# Setting the pressure to get the target maximum zone-centre phonon frequency without LO shift for Si (R-3)

My goal was a maximum zone-centre phonon frequency without LO shift of 518 cm⁻¹ for Si (R-3), within 2 cm⁻¹, by adjusting the pressure. I did the calculations in UPET at the PET-OMAD-S level. I can't choose the setting freely. The runs can be done at 0, 2.5, 5 and 7.5 GPa and at no other values.

Starting at 0 GPa, I got a value of 488 cm⁻¹.
The value from my first run was too low, and that run had used the last setting available in that direction. That left one side only, so I tried 2.5 GPa and got 509 cm⁻¹.
That moved toward the target, though not enough. I continued to 5 GPa and got 518 cm⁻¹.
This meets the target of 518 cm⁻¹ within the tolerance, and I ended the search after three runs.